Which of 10 crystals that contain gold has a density of 6.37 g/cm³, within 0.30 g/cm³? We calculate the density one candidate at a time with PET-MAD-S 1.6 in UPET. Each candidate comes with a known mean atomic mass, listed below.

| candidate | structure | mean atomic mass (u) |
|---|---|---|
| GaAuTe2 | I-42d | 130 |
| K2AuAs | Cmcm | 88 |
| Na2Au2TeSe | P4mm | 108 |
| SrAu4TeC | R3m | 145 |
| ZrCdAu6Se6 | R3 | 133 |
| GaAuGeTe4 | Aem2 | 121 |
| CdAu2SiS4 | I-42m | 83 |
| ScAuHg2 | Heusler | 161 |
| Cd2Au | I4/mcm | 141 |
| AuPt | P4/nmm | 196 |

Among crystals that contain gold, a higher mean atomic mass mostly goes with a higher density, according to earlier results. The search uses this to pick candidates. We start with ZrCdAu6Se6, which gives 8.69 g/cm³. The last value lies above the target, so the next candidate needs a lower mean atomic mass. We choose GaAuGeTe4 (121 u), which gives 6.44 g/cm³. With this result the crystal matches 6.37 g/cm³, and the search stops after two runs.